Among 14 crystals of space group I4/mmm, the aim is a minimum direct gap of 2.911 eV within 0.200 eV. Candidates are calculated one after another with mBJ in VASP 6.6.1. All calculations use structures relaxed beforehand with r2SCAN. For each candidate, the table gives the known mean atomic mass.

```
candidate  mean atomic mass (u)
GaO                          43
SiPb2O4                      72
Ag5Cl4F                      70
Na2HgS2                      62
Na5Cl4F                      28
Au5Cl4F                     115
Sr2SiO4                      38
Na2HgSe2                     81
Sr2ZnN2                      54
Rb2CaH4                      31
Sr2SnO4                      51
Na2HgO2                      56
Cd2SiO4                      45
RbCuO                        55
```

Among crystals of space group I4/mmm, a higher mean atomic mass has mostly gone with a smaller minimum direct gap in earlier results, and the search uses this as a guide.

First comes Rb2CaH4, whose minimum direct gap comes out as 5.281 eV.

Since the result is too high, the next candidate has a higher mean atomic mass. Na2HgO2, with 56 u, gives 3.148 eV.

A straight line through the last two results puts the target at a mean atomic mass of about 59 u. Of the candidates left, Na2HgS2 comes nearest (62 u), and it gives 3.091 eV.

Since the result falls within the tolerance of the target, this crystal is the answer and the search ends.